We want to know at which pressure the volume per atom of ZrWSe5 (I4mm) reaches 37.9 Å³, within 0.8 Å³. We answer this with MACE-MPA-0 calculations in MACE. Runs are available at 0, 1.5, 3 and 6 GPa and at no other settings.

We begin at 0 GPa and obtain 41.6 Å³.
The value obtained so far is too high. Since pressure lowers the volume per atom, the next run uses 3 GPa, which gives 37.7 Å³.
That is within the tolerance, and the search stops here, after two runs in total.